Films that contain magnesium: a search by ionisation energy

The task is to find, among 11 films that contain magnesium, a crystal whose ionisation energy is 5.824 eV within 0.070 eV. I run PBEsol in VASP for one candidate after another.

Earlier calculations give the band gap for each candidate, as listed here.

```
candidate          crystal structure                    film  band gap (eV)
Mg2ZnCdO4(11-20)                R-3m                   7.7 Å            0.5
MgCd3O4(010)                    Amm2                  12.9 Å            0.6
MgSiN2(100)                   Pna2_1                   7.9 Å            2.2
MgPbO2(100)                   P4/nmm                   8.0 Å            1.8
Mg3HgSe2S2(11-20)               P3m1                   8.3 Å            2.0
Mg4AlSb(11-20)                  R-3m                   4.7 Å            0.4
MgZn2Se3(11-20)                 P3m1                   8.1 Å            2.1
La2MgHfO6(11-20)                   –  11 Å, O at the surface            3.8
Mg3Zn2O5(100)                   C2/m                   4.3 Å            0.0
Mg5Se2S3(010)                     Cm                   6.1 Å            2.8
MgGeN2(11-20)                    R3m                   4.8 Å            0.7
```

For films that contain magnesium, a larger band gap has mostly gone with a higher ionisation energy in earlier results, and this guides my choice. My first calculation is for MgCd3O4(010), which gives 5.562 eV. The result is below the target. I therefore choose MgGeN2(11-20), with a larger band gap of 0.7 eV, and get 5.159 eV. Against the rule of thumb, MgGeN2(11-20) takes me further from the target. The band gap alone does not decide the result, and I go on. Since the value is too low, I move to MgPbO2(100), whose band gap is larger at 1.8 eV. The result is 4.928 eV. The rule of thumb fails for MgPbO2(100), whose result moved away from the target. Clearly band gap does not decide everything. I continue. Since the value is too low, I move to La2MgHfO6(11-20), whose band gap is larger at 3.8 eV. The result is 5.870 eV. This is the crystal I was after, which ends the search.